### Picking out a crystal of wanted effective hole mass from crystals that contain potassium

Target: an effective hole mass of 1.992 mₑ, within 0.050 mₑ, from a pool of 14 crystals that contain potassium. Each run covers one candidate, using r2SCAN+D3(BJ) in VASP.

For each candidate, the band gap from earlier calculations is as follows.

<table>
<tr><th>candidate</th><th>band gap (eV)</th></tr>
<tr><td>KBiO2 (R-3m)</td><td>1.2</td></tr>
<tr><td>K2CdCl2F2 (P4/mmm)</td><td>4.1</td></tr>
<tr><td>K2CdH2Br2 (P4/mmm)</td><td>0.8</td></tr>
<tr><td>K6ZnCdH10 (I-42m)</td><td>4.1</td></tr>
<tr><td>K2Hg3Pb2S8 (C2)</td><td>1.0</td></tr>
<tr><td>K2Hg3Sn2S8 (C2)</td><td>1.6</td></tr>
<tr><td>K3NaSe2O6 (P-3)</td><td>4.8</td></tr>
<tr><td>K2CdI2F2 (P4/mmm)</td><td>3.1</td></tr>
<tr><td>K2SrH2Br2 (P4/mmm)</td><td>3.4</td></tr>
<tr><td>K3ZnH5 (I4/mcm)</td><td>4.2</td></tr>
<tr><td>K3NaTeSeO6 (P3)</td><td>4.3</td></tr>
<tr><td>K2ZnH2Br2 (P4/mmm)</td><td>1.2</td></tr>
<tr><td>K2Hg3Ge2S8 (C2)</td><td>1.7</td></tr>
<tr><td>K2CdBr2F2 (P4/mmm)</td><td>3.6</td></tr>
</table>

Among crystals that contain potassium, a larger band gap has mostly gone with a larger effective hole mass in earlier results, and the search uses this as a guide.

We start with K2CdH2Br2, which gives 0.500 mₑ. Too low. Moving to a larger band gap, we try K3NaSe2O6 (4.8 eV) and get 2.127 mₑ. A linear estimate based on the last two results gives a band gap of about 4.5 eV. Of the remaining crystals, K3NaTeSeO6 is closest at 4.3 eV, and its result is 2.002 mₑ. With 2.002 mₑ, K3NaTeSeO6 reaches the target of 1.992 mₑ. This took three runs.